Tuning the density of GaSb (zinc blende) through the biaxial strain in the (110) plane

To find the biaxial strain in the (110) plane at which GaSb (zinc blende) attains a density of 5.599 g/cm³, within 0.010 g/cm³, we performed a series of PET-OMAD-S calculations with UPET. Since runs are possible only at -0.75, 0, +0.75 and +1.5 %, the answer is restricted to these values.

An initial calculation at 0 % yields 5.576 g/cm³. It is known that stretching a crystal usually lowers its density. As the current result was too low, this pointed to -0.75 % as the next setting, and the run there gave 5.633 g/cm³. Between the neighbouring settings -0.75 % and 0 % the result passes the target of 5.599 g/cm³, yet neither setting gives a value within the tolerance, so the search concluded without a match. The nearer result belongs to 0 % (5.576 g/cm³), and interpolating linearly suggests the target would be met at about -0.30 %.